### Control of uniaxial stress in La3Al2FeO9 (P4/mmm) by strain along [001] under uniaxial stress

Using PET-OMat-S in UPET 0.3.1, runs at several settings of the strain along [001] under uniaxial stress are made until the uniaxial stress of La3Al2FeO9 (P4/mmm) lies within 0.5 GPa of -5.7 GPa. The available settings are limited to -2, -1, +1 and +2 %.

We start at +2 %, which gives 4.6 GPa. It is known that more stretching needs more tensile stress. With the value so far too high, the search moves to +1 %, which yields 2.3 GPa.

Drawing a straight line through the last two results gives about -2.5 % for the target. We use -2 %, the nearest available setting, and obtain -5.5 GPa. The result lies within the tolerance, so the search stops here.